For Sc2Ti2O7 (C2/m), the strain along [100] under uniaxial stress is varied until the maximum zone-centre phonon frequency without LO shift is 870 cm⁻¹ within 1 cm⁻¹. Each run is a PBEsol calculation in VASP 6.6.1. Runs are possible only at -0.75, 0, +0.75 and +1.5 %.

Starting at +1.5 %: 859 cm⁻¹. First run at an end of the range: too low. Remaining settings all lie on one side, and +0.75 % is next, with 865 cm⁻¹.

By a straight line through the last two points, the target lies at about +0.12 %. The run at 0 %, the closest setting available, gives 871 cm⁻¹. Target reached within the tolerance after three runs, so no further runs are needed.